**Exercise: setting the density of MgWS4 (P2/c) by changing the biaxial strain in the (100) plane**

At which biaxial strain in the (100) plane does the density of MgWS4 (P2/c) reach 4.64 g/cm³, within 0.01 g/cm³? We answer this with PET-MAD-S 1.6 calculations in UPET. The available runs cover -4.5, -3, -1.5 and 0 %, and no other settings.

At 0 %, the first calculation gives 4.60 g/cm³. So far the value is too low. Since stretching a crystal usually lowers its density, the next run uses -3 %, which gives 4.73 g/cm³. The linear estimate from the last two runs is about -0.9 %. Of the available settings, -1.5 % is nearest. It gives 4.66 g/cm³. The target of 4.64 g/cm³ sits between the results for -1.5 % and 0 %, but no setting lies between these two, and neither result is within the tolerance. The closest is -1.5 %, with 4.66 g/cm³. A straight line through both results hits the target at about -1.0 %.